The density across crystals of space group I4/mmm: a search for a set value

Which of 15 crystals of space group I4/mmm has a density of 6.671 g/cm³, within 0.500 g/cm³, is determined by calculating the density of one candidate at a time with EAM in LAMMPS. The mean atomic mass of each candidate is already known and is listed below.

| candidate | mean atomic mass (u) |
|---|---|
| Cu3Au | 97 |
| NiCu3 | 62 |
| Ti3Co4 | 54 |
| Au8Pt | 197 |
| Fe2CoNi | 57 |
| Co2NiPt | 93 |
| Fe2PdPt | 103 |
| Ag5Au4 | 147 |
| Cu2AgAu | 108 |
| Ni2Pd | 75 |
| Au2Pt | 196 |
| Al4Pt | 61 |
| FePd4Pt3 | 133 |
| ZrAl3 | 43 |
| Fe3Pd4Pt | 99 |

Earlier results for crystals of space group I4/mmm show that those with a higher mean atomic mass mostly have a higher density. This guides the choice of candidates.

The first calculation, for Co2NiPt, gives 13.140 g/cm³. As the result lies above the target, ZrAl3 is chosen next for its lower mean atomic mass of 43 u. It yields 3.868 g/cm³. A straight line through the last two results places the target at a mean atomic mass of about 58 u. Of the remaining candidates, Fe2CoNi comes closest, at 57 u, and gives 8.374 g/cm³. The last two results, taken on a straight line, reach the target at a mean atomic mass of approximately 52 u. The candidate closest to this value is Ti3Co4 (54 u), for which the result is 6.565 g/cm³. This meets the target within the tolerance, and the crystal sought is thus identified.